### Finding the share of La replaced by Y that gives LaH2F (P6/mmm) a chosen lattice parameter a

In this part I wanted to find out at which share of La replaced by Y the lattice parameter a of LaH2F (P6/mmm) reaches 3.9164 Å, within 0.0100 Å. To answer this I ran calculations with SevenNet-l3i5 in SevenNet 0.13.0. Runs were possible only at 0, 33.3, 66.7 and 100 %, so I had to choose from these values.

I began with a run at 33.3 %, which gave 3.9897 Å. The first result was too high. To see which direction would bring it down, I also calculated at 100 % and got 3.8359 Å. A linear estimate from the last two runs put the target at about 65 %. I could not use that value exactly, so I ran 66.7 % instead and obtained 3.9165 Å. Since this lies within the tolerance, I took it as the final result and stopped.